Cu6MoSnS8 (Pm): which biaxial strain in the (001) plane gives an in-plane stress of -1.11 GPa, to within 0.10 GPa? Calculations with PET-MAD-S 1.6 in UPET should answer this. Only -1, -0.5, +0.5 and +1 % can be run, and nothing else is available.

Starting at -0.5 % gives -0.58 GPa. The result is too high, and more stretching needs more tensile stress. Moved to -1 % accordingly, which gives -1.16 GPa. This is close enough to -1.11 GPa, so the search ends here, after two runs. For exactly -1.11 GPa, interpolation between the runs gives a setting of about -0.957 %.